Which of 12 crystals that contain beryllium has a band gap of 1.693 eV, within 0.090 eV? We answer this by calculating one candidate at a time with PBEsol in VASP. The following table gives, for each candidate, the formation energy as found in earlier calculations.

```
candidate         structure  formation energy (eV/atom)
BeCd2PbSe4             Pmm2                     -0.5046
Be2Pb2AsP3              R3m                      0.0994
Zn4Be2Se3S3              Cm                     -0.7763
BeGeBi2                P3m1                      0.2967
Be2HgSeS2              Imm2                     -0.6779
Zn4Be2Te2Se3S            Cm                     -0.5463
Be2SiSnSb3As             P1                      0.0312
BeCd3S4               I-42m                     -0.7136
Li2BeSnS4               I-4                     -0.9692
BeNi              CsCl type                     -0.4918
LiMnBe3Au3               R3                     -0.1085
Zn4BeCdHg2Te4Se4       Fmm2                     -0.4022
```

Earlier results for crystals that contain beryllium show that those with a higher formation energy mostly have a smaller band gap. This guides the choice of the next candidate. We begin with LiMnBe3Au3. Result: 0.000 eV. Since we are below the target, we move to a lower formation energy. Zn4Be2Se3S3, at -0.7763 eV/atom, gives 2.141 eV. From a linear estimate through the two most recent results, the target should lie at a formation energy of about -0.6366 eV/atom. The next candidate is Be2HgSeS2, with -0.6779 eV/atom, and it gives 1.142 eV. A straight line through the two latest points gives a formation energy of about -0.7322 eV/atom. The nearest candidate left is BeCd3S4 (-0.7136 eV/atom), which gives 1.643 eV. This value matches the target of 1.693 eV, so the crystal is the one sought, and we stop here.